For LaLuO3 (P3m1) I wanted the biaxial strain in the (11-20) plane at which the mean nearest-neighbour distance reaches 2.2734 Å, within 0.0009 Å. I searched for it with PBEsol calculations in VASP 6.6.1. The settings are limited to -1.6, -0.8, 0, +0.8 and +1.6 %, so any run has to use one of them.

My first run was at 0 %. It gave 2.2701 Å. At this point the result was too low. It is known that stretching a crystal usually moves its atoms apart, and that told me which side to search on. The next setting was +0.8 %, with a result of 2.2734 Å. Since this lies within the tolerance, no further runs were needed. The search took two runs in total.